For CdTe5 (Pmna), the volume per atom depends on the strain along [010] under uniaxial stress. The aim is a volume per atom of 30.896 Å³, within 0.008 Å³. We calculate it with PBE+D3(BJ) in the unnamed code. The choice of setting is limited. A run can be made at -0.5, 0, +0.5 and +1 % only.

At 0 %, the starting point, the value is 30.843 Å³. The current value is too low. We recall that stretching a crystal usually gives it more volume. This points to +0.5 % as the next setting, and the calculation gives 30.897 Å³. The target of 30.896 Å³ is thus met. The search required two runs. An interpolation between the runs places the exact value of 30.896 Å³ at about +0.491 %.